The question: at which biaxial strain in the (100) plane does the mean nearest-neighbour distance of Ga2O3 (C2/m) reach 1.902 Å, within 0.001 Å? We answer it with PBE calculations in VASP 6.6.1. Runs are possible only at 0, +1.5, +3 and +4.5 %.

Starting at 0 % gives 1.890 Å. We try +1.5 % next, because the value is too low and stretching a crystal usually moves its atoms apart. The run gives 1.894 Å.

A straight line through the last two runs reaches the target at about +4.5 %. The nearest available setting is +4.5 %. It gives 1.901 Å. Close enough. The search stops after three runs.